The density of Sr2TiRuO6 (P4/mmm) was to be brought to 6.18 g/cm³, within 0.03 g/cm³, by choosing the pressure. Each run used MACE-MPA-0 in MACE 0.3.16. Runs were possible only at 0, 5, 10 and 20 GPa.

At 0 GPa, the first run gave 5.61 g/cm³. The last value came out too low. As pressure raises the density, the appropriate side was clear, and 5 GPa produced 5.77 g/cm³. The last two results, joined by a straight line, pointed to about 17.8 GPa. The nearest setting was 20 GPa, which gave 6.18 g/cm³. As this lay within the tolerance, the search stopped here, having used three runs.